This memo describes a search among 13 crystals that contain tantalum for one with a maximum zone-centre phonon frequency without LO shift of 684.6 cm⁻¹, within 10.0 cm⁻¹. Candidates are calculated one by one with LDA in the unnamed code. The mean atomic masses of the candidates are known beforehand and are tabulated below.

| candidate | structure | mean atomic mass (u) |
|---|---|---|
| YTaO4 | P2/c | 55.64 |
| Cs2RbTaS8 | I-42m | 65.73 |
| Ca2TaBiO6 | I4/m | 56.61 |
| TaNb2C3 | Immm | 67.13 |
| KNaTaNbO6 | R3 | 43.19 |
| Ta2AsP | Imm2 | 116.95 |
| Sr2TaBiO6 | I4/m | 66.12 |
| TaSiC2 | P6_3mc | 58.26 |
| Ta2NbN3 | R32 | 82.80 |
| Cs2TaNbO6 | P4/mmm | 63.57 |
| Ta4GeC3 | P-43m | 104.06 |
| YTaC2 | R-3m | 73.47 |
| TaGeC2 | P6_3mc | 69.40 |

For crystals that contain tantalum, earlier results indicate that the maximum zone-centre phonon frequency without LO shift is mostly lower where the mean atomic mass is higher. This trend is used to select the next candidate.

The search begins with Ta2NbN3. Its maximum zone-centre phonon frequency without LO shift is calculated as 593.6 cm⁻¹. The result lies below the target, so TaGeC2 is taken next because of its lower mean atomic mass of 69.40 u. It gives 652.7 cm⁻¹. A straight line through the last two results puts the target at a mean atomic mass of about 62.17 u. Of the remaining candidates, Cs2TaNbO6 comes nearest (63.57 u), and it gives 691.0 cm⁻¹. The search is therefore complete, with this crystal as the result after three runs.